We look among 12 crystals that contain lead for one with a bulk modulus of 134 GPa, within 4 GPa. The bulk modulus is calculated for one candidate at a time, with SevenNet-l3i5 in SevenNet 0.13.0.

For each candidate, the formation energy is known from earlier calculations. The values are as follows.

| candidate | structure | formation energy (eV/atom) |
|---|---|---|
| HfAl2PbO6 | P-3m1 | -2.5430 |
| TiPbTeO2 | P4mm | -1.6588 |
| Li4Cd2SnPb | R-3m | -0.3058 |
| Al2PbB2O7 | R32 | -2.4968 |
| SnPbTe2 | P4/mmm | -0.3526 |
| GePb2C | P-4m2 | 0.9610 |
| Sr2ZrPbO6 | P4/mmm | -2.4038 |
| Mg2PbO4 | spinel | -1.8942 |
| Al3GaPb2O8 | P1 | -2.2923 |
| CaSn2Pb | P4/mmm | -0.3480 |
| FePb2 | I4/mcm | 0.3285 |
| Ba2ZrPbO6 | Fm-3m | -2.4742 |

The choice follows a trend from earlier results for crystals that contain lead: where the formation energy is higher, the bulk modulus is mostly lower.

A first calculation, for GePb2C, gives 46 GPa. Since the value is too low, we try TiPbTeO2. Its formation energy of -1.6588 eV/atom is lower. The result is 68 GPa. Below the target, the search moves to a lower formation energy and takes HfAl2PbO6 (-2.5430 eV/atom). This gives 147 GPa. Linear estimate: a formation energy of about -2.3975 eV/atom. Nearest remaining candidate: Sr2ZrPbO6, at -2.4038 eV/atom. Result: 132 GPa. This is the crystal sought. In total, four runs were made.